We now ask which of 11 films that contain tin has a work function of 4.05 eV, within 0.07 eV. The work function is calculated with LDA in GPAW, one candidate at a time.

From earlier calculations, the mean nearest-neighbour distance of each candidate is already known. The values are listed below.

```
candidate        crystal structure                               film  mean nearest-neighbour distance (Å)
Tl3SnPb2(11-20)                  –            10 Å, Sn at the surface                                3.220
CaSn(010)                     Cmcm                             11.3 Å                                3.041
MnGaSn(100)                 P4/nmm                             10.1 Å                                2.509
SrAg2Sn2(100)               I4/mmm                              4.6 Å                                2.807
Ge2Sn2Cl(0001)                   –  14 Å, H-capped, Cl at the surface                                2.433
Ti2Si2GeSn(010)                  –             8 Å, Sn at the surface                                2.544
Li2AgSn(110)               Heusler                              4.5 Å                                2.758
BeSnAs2(11-20)                 R3m                              5.9 Å                                2.315
Cu3Sn(0001)               P6_3/mmc                              8.4 Å                                2.568
LiMg2Sn(010)                    Cm                              5.0 Å                                2.910
Pt4Si2GeSn(100)                  –             7 Å, Sn at the surface                                2.415
```

In earlier results for films that contain tin, crystals whose mean nearest-neighbour distance is larger mostly have a work function that is smaller. This gives us a reasonable order in which to try the candidates.

We start the search with Cu3Sn(0001) and obtain 4.93 eV. That lies above the target, so we look for a larger mean nearest-neighbour distance. The choice is SrAg2Sn2(100), whose mean nearest-neighbour distance is 2.807 Å, and the result is 4.06 eV. With this, the target of 4.05 eV is met, and the search among the crystals ends.